# Young's modulus of crystals that contain indium: locating a target value

Problem: which of 12 crystals that contain indium has a Young's modulus of 48.00 GPa, within 7.00 GPa? The Young's modulus is calculated with SevenNet-l3i5 in SevenNet 0.13.0, one candidate at a time.

The table gives the formation energy of the candidates, taken from earlier calculations.

\begin{tabular}{lrr}
\hline
candidate & structure & formation energy (eV/atom) \\
\hline
AlGaInP3 & P3m1 & -0.4063 \\
YSc2In2N5 & Cmmm & -0.9601 \\
In5As4P & Cm & -0.2356 \\
AlGa2InSbAs3 & Cm & -0.2919 \\
YAl2InN4 & P2/m & -0.8236 \\
Zr6In2Ni & P-62m & -0.2887 \\
InCoAu & P6\_3/mmc & 0.1413 \\
AlIn5Sb2As4 & Pmm2 & -0.2232 \\
ScAlGaInSe6 & R3 & -0.7910 \\
Al3Ga2InP6 & Cm & -0.4960 \\
YInP2 & P4/mmm & -0.7736 \\
AlIn2B2P5 & Cm & -0.1836 \\
\hline
\end{tabular}

For crystals that contain indium, earlier results indicate that the Young's modulus is mostly lower where the formation energy is higher. The choice of candidates follows this trend.

For Zr6In2Ni, the first candidate, the calculated Young's modulus is 65.05 GPa. The value is above the target. The next candidate, AlIn5Sb2As4, has a higher formation energy of −0.2232 eV/atom and yields 50.70 GPa. The result is within the tolerance, so this is the crystal that was looked for.